### Matching a wanted bulk modulus within a set of crystals of space group R-3m

Among 13 crystals of space group R-3m, one was sought whose bulk modulus came to 160.5 GPa, to within 9.0 GPa. The candidates were calculated one by one with MACE-MPA-0, using MACE. Values of the mean nearest-neighbour distance, known for each candidate from earlier work, are given in the table below.

| candidate | mean nearest-neighbour distance (Å) |
|---|---|
| Mg2ZnAu3 | 2.7623 |
| AlIn4N5 | 2.2770 |
| SrCaO2 | 2.4869 |
| CoPt | 2.6617 |
| Hf2CO | 2.2660 |
| LaZnPO | 2.4307 |
| NiRuGe4 | 2.5035 |
| KGaO2 | 2.2188 |
| Hf3Sn3N8 | 2.1360 |
| Ti2V2WC5 | 2.1207 |
| TiTaAl3Co3 | 2.6471 |
| HfTaNb2N4 | 2.2129 |
| Y2ScInN4 | 2.3653 |

Earlier results for crystals of space group R-3m had shown that those with a larger mean nearest-neighbour distance mostly had a lower bulk modulus, and this guided the choice. For NiRuGe4, the first candidate, the bulk modulus was 122.3 GPa. The value lay below the target. The next candidate therefore had a smaller mean nearest-neighbour distance: LaZnPO, with 2.4307 Å, which gave 103.6 GPa. With LaZnPO, the search moved away from the target, contrary to the rule of thumb. The mean nearest-neighbour distance clearly did not account for everything, and the search continued. Since the result was too low, the search moved to AlIn4N5, a crystal with a smaller mean nearest-neighbour distance of 2.2770 Å. Its value was 187.3 GPa. A straight line through the last two results put the target at a mean nearest-neighbour distance of about 2.3262 Å. Of the candidates left, Y2ScInN4 came nearest, at 2.3653 Å, and it gave 167.2 GPa. This result met the target of 160.5 GPa within the tolerance, so the crystal sought had been identified after four runs.